We want the volume per atom of Na5BrCl4 (R-3m) to equal 24.382 Å³, within 0.060 Å³. The setting we vary is the biaxial strain in the (11-20) plane. Each run is a PET-OMat-S calculation in UPET. Only the following settings can be chosen for a run: -1.2, 0, +1.2 and +2.4 %.

The first run is at 0 %. It gives 23.971 Å³. The current value is too low. Here the physics helps, since stretching a crystal usually gives it more volume. The next setting is therefore +1.2 %. It gives 24.357 Å³. We have hit the target within the tolerance. The search is over.